Biaxial strain in the (100) plane and the mean nearest-neighbour distance of Cu2ZnSnS4 (I-42m)

Calculations with RPBE in SIESTA show at which biaxial strain in the (100) plane the mean nearest-neighbour distance of Cu2ZnSnS4 (I-42m) comes to 2.404 Å, within 0.001 Å. We can compute results at 0, +0.8, +1.6 and +2.4 %, and at no other setting.

First, a run at 0 %. It gives 2.392 Å. The current result is too low. Because stretching a crystal usually moves its atoms apart, the search turned to +1.6 %, which gave 2.402 Å. This moved toward the target, but not far enough. We go further, to +2.4 %. The result is 2.408 Å. No setting meets the target of 2.404 Å. It falls between the results for +1.6 % and +2.4 %, which are neighbours. Both miss the tolerance. +1.6 % comes closest, at 2.402 Å. Linear interpolation places the target near +1.87 %.